Searching crystals that contain aluminium for a wanted formation energy

Which of 9 crystals that contain aluminium has a formation energy of -0.37 eV/atom, within 0.04 eV/atom? We calculate the formation energy with PBEsol in SIESTA 5.4.2, one candidate at a time. For each candidate, the mean nearest-neighbour distance is already known from earlier calculations. The values are collected in the following table.

```
candidate    structure  mean nearest-neighbour distance (Å)
Al2SbAs            R3m                               2.5264
ScAlCdAg         F-43m                               2.8796
Al2SbAs           P3m1                               2.5288
Al3Pt             Cmmm                               2.6688
Zr3HfAlInN2       P3m1                               2.4394
AlSbSe2O2         Cmmm                               2.1379
Al3InN4           C2/m                               2.0483
ScAl2GaN4         P4mm                               2.0257
Al2RhRu             Pm                               2.5683
```

For crystals that contain aluminium, earlier results point to a simple trend: the mean nearest-neighbour distance and the formation energy tend to rise together, so a larger mean nearest-neighbour distance mostly means a higher formation energy. That trend guides our choice. The first candidate is Al2RhRu, and its formation energy comes out at -0.89 eV/atom. Too low. The next candidate should have a larger mean nearest-neighbour distance, so we pick ScAlCdAg, with 2.8796 Å, and get -0.27 eV/atom. Too high. The next candidate should have a smaller mean nearest-neighbour distance, so we pick Al3Pt, with 2.6688 Å, and get -0.48 eV/atom. After three runs, we have to stop here. The results and the search rule point to a mean nearest-neighbour distance somewhere from 2.6688 Å to 2.8796 Å, and no candidate we have not yet tried lies in that window. The nearest we came was ScAlCdAg's value of -0.27 eV/atom.